This entry tracks a search for the pressure that brings the lattice parameter a of ZrHf (WC type) to 3.1755 Å, within 0.0020 Å, using MACE-MPA-0 calculations in MACE. Bear in mind that we can only look at 0, 1.5, 3 and 4.5 GPa, since those are the settings for which runs can be done here.

The first run, at 1.5 GPa, gives 3.2061 Å.
The value so far is too high. Since pressure usually shortens the lattice parameters, the next setting to try is 3 GPa, which gives 3.1903 Å.
A straight-line estimate through the last two runs lands at about 4.4 GPa. Since 4.5 GPa is the nearest available setting, that was run next, giving 3.1750 Å.
The search is finished: the result lies within the tolerance, reached in three runs.